# Crystals of space group P2_1/m that contain oxygen: selection by lattice parameter c

Calculations with PET-MAD-S 1.6+D3(BJ) in UPET are made for one candidate at a time to find which of 8 crystals of space group P2_1/m that contain oxygen has a lattice parameter c of 5.96 Å to within 0.07 Å.

The known mean atomic mass of each candidate is listed below.

```
candidate  mean atomic mass (u)
NaHO                       13.3
ZrHfO4                     55.6
MgSnO2                     43.8
KClO3                      24.5
CdBiClO2                   77.8
CdSnO2                     65.8
V2O5                       26.0
RbHO                       34.2
```

The choice of candidates follows a trend seen earlier for crystals of space group P2_1/m that contain oxygen. Where the mean atomic mass is higher, the lattice parameter c is mostly larger as well.

CdBiClO2 is calculated first and gives 7.61 Å.

This is too high, so a crystal with a lower mean atomic mass is next: RbHO, with 34.2 u. It gives 5.95 Å.

That matches the target of 5.96 Å, so this crystal is the one sought. The search is complete after two runs.